Finding a target mean nearest-neighbour distance among crystals of space group Pmm2 that contain oxygen

Among 15 crystals of space group Pmm2 that contain oxygen, the search looks for one with a mean nearest-neighbour distance of 2.21 Å (within 0.02 Å). Each candidate is calculated separately with rigid-ion Morse in LAMMPS. Below, the candidates are listed with their mean atomic mass, which did not need to be calculated for the search.

```
candidate   mean atomic mass (u)
Ca2ZrSnO6                   38.6
Si3SnO8                     27.6
GeSn3O8                     46.4
ZrSnO4                      45.7
LiAlSn2O6                   36.7
SiSn3O8                     42.7
BaCaZr2O6                   45.6
BaSrZrSnO6                  53.1
Si3GeO8                     23.7
LiZr2AlO6                   31.2
Ca3ZnO4                     31.2
SrCaZrTiO6                  36.3
Mg3ZnO4                     25.3
Ba2ZrTiO6                   51.0
Zr3TiO8                     37.5
```

The choice of candidates is guided by earlier results for crystals of space group Pmm2 that contain oxygen. In these, a higher mean atomic mass has mostly come with a larger mean nearest-neighbour distance.

Ca3ZnO4 is calculated first, with a result of 2.18 Å.

Too low, so the next choice is SrCaZrTiO6, whose mean atomic mass is higher (36.3 u). The result is 2.12 Å.

SrCaZrTiO6 did not follow the rule of thumb: its result lies further from the target. The mean atomic mass is therefore not all that matters. The search goes on. To bring the result up, the search picks a crystal with a higher mean atomic mass: SiSn3O8 (42.7 u). It gives 1.93 Å.

Against the rule of thumb, the result moved away from the target with SiSn3O8. The mean atomic mass does not account for everything, so the search goes on. To bring the result up, the search picks a crystal with a higher mean atomic mass: BaSrZrSnO6 (53.1 u). It gives 2.22 Å.

With this result the search is complete. It took four runs in total.